Screening crystals that contain nickel by Debye temperature

There are 10 crystals that contain nickel to choose from, and the goal is a Debye temperature of 475.02 K within 9.00 K. Candidates are calculated in turn with MACE-MPA-0 in MACE 0.3.16. For each candidate, the volume per atom from earlier calculations is as follows.

```
candidate            volume per atom (Å³)
NiAgPt2 (P4/mmm)                     15.0
CoNi2Pt (Pmmm)                       12.3
NbAl5Ni2 (I4/mmm)                    13.8
AlNiRu (Cmcm)                        12.9
NiAuSnBi (P3m1)                      21.8
Ni5Si3 (Cmmm)                        11.0
Al8Co2NiPt (P422)                    14.5
Nb2NiIrSi2 (R-3m)                    16.4
V6NiSi (Pm-3)                        12.6
NiRu2Si2Ge (P4/mmm)                  12.5
```

The choice follows a trend seen in earlier results for crystals that contain nickel: those with a larger volume per atom mostly have a lower Debye temperature.

For CoNi2Pt, the first candidate, the result is 385.65 K. The last result lies below the target. Going to a smaller volume per atom, the choice is Ni5Si3 with 11.0 Å³, giving 477.59 K. This is close enough to 475.02 K, and the search ends here after two runs.